Out of 13 crystals of space group R3m we seek one whose volume per atom is 12.155 Å³ to within 0.700 Å³, computing the volume per atom for one candidate at a time with PET-OMat-S in UPET 0.3.1. As a guide, the mean atomic mass of each candidate, already known, is listed in the following table.

| candidate | mean atomic mass (u) |
|---|---|
| WSiSn2O8 | 48.11 |
| Si6GeC | 31.64 |
| CaTiO3 | 27.19 |
| Al5In2Sb2As5 | 70.19 |
| In4CdAs4S | 90.34 |
| GaIn6As6P | 88.51 |
| SrSbH | 70.13 |
| TaCu3Se3S | 80.07 |
| Mg4ZnCd3Te8 | 95.04 |
| MnAlSbS | 58.94 |
| HfVMoC2 | 69.88 |
| Si5Sn3 | 62.07 |
| Al2NiAg | 55.13 |

For crystals of space group R3m, earlier results suggest that the mean atomic mass and the volume per atom mostly rise together. Candidates with a higher mean atomic mass are therefore expected to have a larger volume per atom.

1. The first candidate is TaCu3Se3S, with a volume per atom of 22.714 Å³.
2. Because the last result exceeds the target, WSiSn2O8 is taken next for its lower mean atomic mass of 48.11 u. Its result is 27.287 Å³.
3. With WSiSn2O8 the value moved away from the target, contrary to the rule of thumb. The mean atomic mass evidently does not decide everything, and the search goes on. Since the value is too high, the next crystal should have a lower mean atomic mass. The choice is CaTiO3, at 27.19 u, and it yields 11.974 Å³.

This crystal is the one that was looked for, so the search ends here.